For Zr2HfTiO8 (Amm2) we seek the pressure that brings its change in volume per atom to -2.387 %, allowing a tolerance of 0.300 %. The calculations are run with MACE-MPA-0 in MACE 0.3.16. We are restricted to the settings 4, 8, 12 and 16 GPa, since runs are possible at these and at no others.

We begin at 16 GPa and obtain -8.076 %. With the first run made at a limit of the range and its value too low, settings on only one side are left for consideration. 12 GPa is selected next. The result is -6.423 %.

Drawing a straight line through the two most recent results, we expect the target near 2.2 GPa. We therefore run at 4 GPa, the closest setting to hand, and obtain -2.485 %. The value is now close enough to -2.387 %, and no further runs are needed.